This section describes a search over 9 crystals of space group P-4m2. The target is a band gap of 0.921 eV, with a tolerance of 0.050 eV, and each band gap is computed with AM05 in VASP, one candidate at a time. All structures used here were first relaxed with r2SCAN.

Each candidate's mean atomic mass is already available and is shown in the table.

| candidate | mean atomic mass (u) |
|---|---|
| ZnCdTe2 | 108 |
| Sc2Au2GeSn | 113 |
| Al3CuP2Se2 | 46 |
| Ga3AsP2 | 58 |
| Li4Ag2BiSb | 72 |
| ZnCdSe2 | 84 |
| Al3AsP2 | 36 |
| Ga2BiSb | 118 |
| In3AsP2 | 80 |

In crystals of space group P-4m2, as earlier results show, the band gap mostly decreases as the mean atomic mass becomes higher. This served as our guide in the search.

Our first candidate, Ga2BiSb, gives a band gap of 0.000 eV.

Since the value is too low, the next choice is Li4Ag2BiSb, with a lower mean atomic mass of 72 u. Its result is 0.000 eV.

The last result falls short, so we go to Al3AsP2, where the mean atomic mass is lower (36 u). The calculation gives 1.278 eV.

A straight-line estimate through the latest two results gives a mean atomic mass of about 46 u. Of the candidates not yet calculated, Al3CuP2Se2 lies nearest, at 46 u, and yields 0.944 eV.

This is within the tolerance of the target value, so this crystal is the one we wanted and no further candidates need to be checked.